### Crystals that contain fluorine with a chosen Fermi velocity

This entry searches 9 crystals that contain fluorine for one with a Fermi velocity of 4.8 ×10⁵ m/s, within 0.1 ×10⁵ m/s. Each candidate is calculated in turn with PBE in SIESTA.

The table below gives the known mean atomic mass for each candidate.

| candidate | structure | mean atomic mass (u) |
|---|---|---|
| VNiF | R3m | 42.88 |
| Cu2NF | P-4m2 | 40.02 |
| NbSbF | R3m | 77.89 |
| Ni2PF | P3m1 | 41.84 |
| YHF | half-Heusler | 36.30 |
| Hg2AsF | P-6m2 | 123.78 |
| ScHF | half-Heusler | 21.65 |
| MgCuNF | P3m1 | 30.21 |
| InHF | half-Heusler | 44.94 |

Among crystals that contain fluorine, a higher mean atomic mass has mostly gone with a higher Fermi velocity in earlier results. That is a useful guide for picking the next candidate. The search starts with ScHF, which gives 2.9 ×10⁵ m/s. That is too low, so the next candidate has a higher mean atomic mass: InHF, with 44.94 u. It gives 3.2 ×10⁵ m/s. That is below the target. Next comes NbSbF, with a higher mean atomic mass of 77.89 u, and it gives 4.9 ×10⁵ m/s. That matches 4.8 ×10⁵ m/s within the tolerance, so this crystal is the one sought, found after three runs.